Which of 13 crystals of space group P3m1 has a minimum direct gap of 2.3 eV, within 0.1 eV? The candidates are calculated one by one with rSCAN in VASP 6.6.1.

The following table lists the formation energy of the candidates, taken from earlier calculations.

| candidate | formation energy (eV/atom) |
|---|---|
| Ga3AsN4 | -0.18 |
| InAlSb2 | -0.23 |
| In3As2P | -0.37 |
| AlGaInSb3 | -0.23 |
| Zn3SeS2 | -0.93 |
| Ga2InAs3 | -0.41 |
| Mg3SeS2 | -1.59 |
| LaLuO3 | -3.83 |
| CaZnSeS | -1.39 |
| CdPbSe2 | -0.57 |
| LaAlO3 | -3.05 |
| CdPbS2 | -0.59 |
| Al3SbAs2 | -0.48 |

In earlier results for crystals of space group P3m1, the formation energy and the minimum direct gap mostly move in opposite directions: a higher formation energy goes with a smaller minimum direct gap. This is used to select candidates. Starting with CdPbS2, the calculation gives a minimum direct gap of 2.1 eV. This is too low, so a crystal with a lower formation energy is taken next: Zn3SeS2, whose formation energy is -0.93 eV/atom. It gives 2.1 eV. With the value too low, CaZnSeS is chosen next for its lower formation energy of -1.39 eV/atom. Its result is 2.3 eV. This crystal is therefore the one sought, and the search ends.